For Cr2HF (P-4m2), the volume per atom depends on the pressure. The aim is to find the setting that gives 10.704 Å³ within a tolerance of 0.060 Å³, and PBE calculations in VASP 6.6.1 are used for this. Only a limited set of settings is available for the calculations, namely 0, 1.5, 3 and 6 GPa.

A starting value of 9.474 Å³ is obtained at 6 GPa.

It is known that pressure lowers the volume per atom. With the current value too low, the setting is therefore moved to 3 GPa, and 9.713 Å³ is obtained.

The target has been approached but not reached. Continuing in the same direction, 0 GPa is chosen, and 10.672 Å³ is obtained.

With 10.672 Å³ at 0 GPa, the result lies within the tolerance, and the search is ended after three runs.